### A worked example: setting the in-plane stress of CdZnS2 (P-4m2) through the biaxial strain in the (110) plane

The task is to find the biaxial strain in the (110) plane at which CdZnS2 (P-4m2) has an in-plane stress of -1.953 GPa, allowing a deviation of 0.200 GPa. To do so, we perform calculations with Stillinger-Weber in LAMMPS 22 Jul 2025. The available settings are limited to -1.6, -0.8, +0.8 and +1.6 %, and the answer must be sought among these.

Our starting point is +1.6 %, which gives 1.547 GPa.

The current value is too high. From physics we expect the following: more stretching needs more tensile stress. Following this, we continue with -0.8 % and obtain -0.901 GPa.

A linear estimate from the last two runs places the target near -1.83 %. The closest setting we can use is -1.6 %, and there the result is -1.954 GPa.

With this result the target is met within the tolerance. In total the search required three runs.